## Screening crystals of four elements for a chosen effective electron mass

Target: an effective electron mass of 0.238 mₑ (tolerance 0.030 mₑ) among 12 crystals of four elements. I run r2SCAN in the unnamed plane-wave code on one candidate after another.

The band gap of every candidate is known from earlier calculations. I list them here.

| candidate | structure | band gap (eV) |
|---|---|---|
| BaCdBiF | P4/nmm | 0.5 |
| AlGaBN3 | P3m1 | 3.4 |
| AlGa2SbP2 | Imm2 | 1.1 |
| La2MgHfO6 | R-3 | 4.9 |
| AlGaCu2O4 | P-3m1 | 1.7 |
| Al2Ag2TeSe3 | C2 | 1.7 |
| Zn2Sn2As3P | C2 | 0.5 |
| ZrPbBi2O6 | Pmm2 | 1.3 |
| AlGa2In2As5 | I-4m2 | 0.8 |
| GaInC3N6 | R3c | 2.5 |
| MgZnIn4O8 | F-43m | 2.2 |
| GeSn3Se2S6 | P1 | 2.2 |

My choice follows earlier results for crystals of four elements, in which a larger band gap mostly came with a larger effective electron mass.

First candidate: Zn2Sn2As3P. Its effective electron mass comes out as 0.040 mₑ. Since the value is too low, I pick AlGa2SbP2, whose band gap is larger at 1.1 eV. Result: 0.226 mₑ. That is the one. I stop here.